Which of 15 crystals that contain indium has a formation energy of -1.36 eV/atom, within 0.06 eV/atom? We calculate the formation energy one candidate at a time with PBEsol in SIESTA 5.4.2.

Each candidate's mean atomic mass is already available, as shown below.

```
candidate,mean atomic mass (u)
In4Sb3N (Cm),104.82
In6GeS (P-6m2),99.20
Sc4In3N7 (Cm),44.45
AlGa4In3P8 (Pm),56.13
ScTiInC (P-6m2),54.91
InTlSeS (P4/mmm),107.56
In2CdSe3S (P1),87.29
InAu2 (P6_3/mmc),169.59
Sc2In (P6_3/mmc),68.24
Li4GaIn2As (R-3m),50.26
CsRbInAgI6 (F-43m),120.25
Ga2InCuO4 (P-6m2),47.73
ScIn3N4 (Pm-3m),55.68
Li4InAg3S4 (P-43m),49.54
AlGaInSb3 (P3m1),96.13
```

Earlier results for crystals that contain indium show that those with a higher mean atomic mass mostly have a higher formation energy, which guides our choice among them.

Our first calculation, for AlGa4In3P8, yields -0.32 eV/atom.

To bring the value down, the search moves to a lower mean atomic mass and takes Sc4In3N7 (44.45 u), which gives -1.33 eV/atom.

This crystal is the one we were looking for, and the search ends here after two runs.